Runs with LDA in SIESTA were used to locate the thickness of a hydrogen-capped film with (001) faces at which the electron affinity of SiGe (C2/c) equals 3.79 eV to within 0.03 eV. These runs start from structures that had already been relaxed with PBEsol. The set of possible settings is fixed: 5.6, 8.3, 11.1 and 13.9 Å.

The first run is at 8.3 Å and gives 3.68 eV. That is too low, and one run does not show which way to go, so the second run is at 13.9 Å. It gives 3.89 eV. The target lies between the results at 8.3 Å and 13.9 Å, so the next run is at 11.1 Å, between the two. It gives 3.79 eV. This is close enough to 3.79 eV, and the search ends after three runs.